This search concerns CaPd2Ge2 (I4/mmm): which biaxial strain in the (001) plane gives a mean nearest-neighbour distance of 2.629 Å, within 0.001 Å? Each run is a PET-OMAD-S calculation in UPET. Only the settings -1.5, 0, +1.5 and +3 % are available, so the search is limited to these values.

The first run, at 0 %, gives 2.641 Å.

The current value is too high. From physics, stretching a crystal usually moves its atoms apart. That points us to −1.5 %, and the run gives 2.629 Å. The result matches the target within the tolerance, so we stop here.